We look for an effective electron mass of 0.769 mₑ, within 0.030 mₑ, among 9 crystals of three elements. Each candidate is calculated separately. The method is LDA, the program Quantum ESPRESSO. The structures used here come from an earlier relaxation with rev-vdW-DF2.

Below is the minimum direct gap of each candidate, as found in earlier calculations.

```
candidate	structure	minimum direct gap (eV)
MgPbI4	R-3m	1.759
GeSnSe2	Pmc2_1	0.831
GePbO2	P4/nmm	1.489
GeSnO2	Pmc2_1	1.616
CdSn3O4	Cm	0.938
InB7N8	Cmm2	2.560
Pb3SeO6	P2_1/m	2.204
Y2Ge2O5	P-3m1	0.881
Pb3TeO6	P2_1/m	1.462
```

Earlier results for crystals of three elements show a pattern. Those with a larger minimum direct gap mostly have a larger effective electron mass. We use this to choose the next candidate.

The first candidate is GeSnO2. Its effective electron mass comes out as 0.406 mₑ.

This lies below the target. So we move to a larger minimum direct gap. Pb3SeO6 has 2.204 eV and gives 1.112 mₑ.

Linear estimate puts the minimum direct gap at about 1.918 eV, so MgPbI4 (1.759 eV) is next. It gives 0.657 mₑ.

No crystal was found. The wanted minimum direct gap lies between 1.759 eV and 2.204 eV, judging by the results and the rule that guided the search. The untried candidates all fall outside this range. The closest was MgPbI4, with 0.657 mₑ.